## Tuning the in-plane stress of SiPbP2 (R3m) by biaxial strain in the (0001) plane

We search for the biaxial strain in the (0001) plane that brings the in-plane stress of SiPbP2 (R3m) to -1.0 GPa, with a tolerance of 0.2 GPa. Each run uses PBE+D3(BJ) in Quantum ESPRESSO. The calculations can be set up for the following settings and no others: -1.6, -0.8, +0.8 and +1.6 %.

At +1.6 %, the first calculation yields 1.9 GPa.

The value so far is too high. Since more stretching needs more tensile stress, the next run uses +0.8 %. It gives 1.0 GPa.

From the last two runs, a linear estimate gives roughly -0.98 %. The nearest setting is -0.8 %, with a result of -0.9 GPa.

This meets the target of -1.0 GPa within the tolerance, and the search stops.

For reference, the runs described so far appear below in the order they were made.

| strain (%) | in-plane stress (GPa) |
|---|---|
| 1.6 | 1.9 |
| 0.8 | 1.0 |
| -0.8 | -0.9 |